**Locating the biaxial strain in the (0001) plane at which LiTaO3 (R3c) attains a prescribed volume per atom**

Calculations with SevenNet-l3i5+D3(BJ) in SevenNet 0.13.0 are used to determine the biaxial strain in the (0001) plane at which LiTaO3 (R3c) attains a volume per atom of 10.468 Å³, to within 0.030 Å³. At our disposal are runs at the settings -1.2, 0, +1.2 and +2.4 % and at no others, and it is within this set that the answer has to be found.

Starting at 0 %, one obtains 10.626 Å³. It is known that stretching a crystal usually gives it more volume. With the current value too high, this fixes the side on which the search must continue, and the run with −1.2 % returned 10.460 Å³. This lies within the tolerance, and the search ends here. If one interpolates between the runs, the value of exactly 10.468 Å³ corresponds to about −1.14 %.